**Which of the crystals of three elements has the wanted band gap?**

The task is to find, among 13 crystals of three elements, a crystal whose band gap is 4.48 eV, to within 0.10 eV. Each candidate is calculated in turn with GLLB-SC in GPAW. These calculations start from structures that had been relaxed with PBEsol, not with the method used for the values themselves.

The mean atomic mass is already known for every candidate and is listed in the table below.

```json
[
  {"candidate": "YAl2N3 (Cmc2_1)", "mean atomic mass (u)": 31},
  {"candidate": "ZnBeSe2 (P3m1)", "mean atomic mass (u)": 58},
  {"candidate": "Pt4TeS7 (R3m)", "mean atomic mass (u)": 94},
  {"candidate": "Ti2CO2 (I-4m2)", "mean atomic mass (u)": 28},
  {"candidate": "Zn5SeS4 (Cm)", "mean atomic mass (u)": 53},
  {"candidate": "HgPbO2 (R-3m)", "mean atomic mass (u)": 110},
  {"candidate": "Ba4Sb2O (I4/mmm)", "mean atomic mass (u)": 116},
  {"candidate": "AlInP2 (R3m)", "mean atomic mass (u)": 51},
  {"candidate": "SrCd2P2 (P-3m1)", "mean atomic mass (u)": 75},
  {"candidate": "Mg3AsH3 (Pm-3m)", "mean atomic mass (u)": 22},
  {"candidate": "LiZnSb (half-Heusler)", "mean atomic mass (u)": 65},
  {"candidate": "Ga5AsP4 (Cm)", "mean atomic mass (u)": 55},
  {"candidate": "LiYS2 (R-3m)", "mean atomic mass (u)": 40}
]
```

In earlier results for crystals of three elements, the mean atomic mass and the band gap have mostly moved in opposite directions, so that a higher mean atomic mass usually means a smaller band gap. We follow this pattern when choosing the next candidate.

We begin with Zn5SeS4. Its band gap comes out as 3.29 eV.

As the value falls short of the target, a crystal with a lower mean atomic mass is chosen next. This is Mg3AsH3, at 22 u, and the result is 4.41 eV.

With this result the search ends: this crystal is the one that was looked for.